The question is this. At which strain along [001] under uniaxial stress does the band gap of Sr2ZrO4 (I4/mmm) reach 3.066 eV, within 0.007 eV? Calculations with PBEsol in ABINIT will answer it. Runs are possible at -2.4, -1.6, -0.8 and 0 %, and at no other setting.

The first run, at 0 %, gives 3.161 eV.

The value from the first run is too high. That run used the outermost setting, so nothing lies further in that direction. We therefore turn to -1.6 %, and obtain 3.067 eV.

The target of 3.066 eV is thus met. The search required two runs.